Sought: a crystal, out of 12 crystals that contain zinc, whose volume per atom is within 0.700 Å³ of 21.324 Å³. Method: r2SCAN. Program: the unnamed code. One candidate per run. Candidates and their known mean atomic mass:

| candidate | structure | mean atomic mass (u) |
|---|---|---|
| MgZnGeSnO6 | R3 | 38 |
| Zn4SeS3 | Amm2 | 55 |
| Zn2HgS3 | P1 | 71 |
| Zn2CdTe3 | I-4m2 | 104 |
| MgZnO2 | P-3m1 | 30 |
| ZnCdSiS4 | Imma | 48 |
| Zn3BeSeS3 | R3m | 48 |
| ZnAu | CsCl type | 131 |
| ZnCdTeSe | Cm | 96 |
| Mg4ZnCd2O7 | Cm | 36 |
| ZnAs2 | I4_122 | 72 |
| MgZnCdO3 | P3m1 | 42 |

Earlier results for crystals that contain zinc show that those with a higher mean atomic mass mostly have a larger volume per atom. This guides the choice of candidates.

First, ZnCdTeSe is calculated, giving 28.639 Å³.

Above target, so the next choice is Zn4SeS3, with a lower mean atomic mass of 55 u. It yields 20.332 Å³.

The straight line through the two latest results reaches the target near a mean atomic mass of 60 u. The nearest candidate left is Zn2HgS3, at 71 u, which gives 19.638 Å³.

The result for Zn2HgS3 moved away from the target, against the rule of thumb. The mean atomic mass is therefore not all that counts. The search continues. Since the result falls short of the target, the search turns to ZnAs2, whose mean atomic mass is higher, at 72 u. Its result is 21.462 Å³.

This meets the target within the tolerance, and the search among the crystals ends here.